### Adjusting the strain along [11-20] under uniaxial stress until Sb2TeSe2 (R-3m) has the required volume per atom

I looked for the strain along [11-20] under uniaxial stress at which the volume per atom of Sb2TeSe2 (R-3m) hits 28.574 Å³ (tolerance 0.020 Å³), using HSE06+D3 in VASP 6.6.1. Runs are only available at -2, -1, 0, +1 and +2 %.

A first run at -2 % gives 28.475 Å³. Stretching a crystal usually gives it more volume. With the current value too low, that points to -1 %, and the run there gives 28.568 Å³. Close enough to 28.574 Å³, so that ends the search after two runs.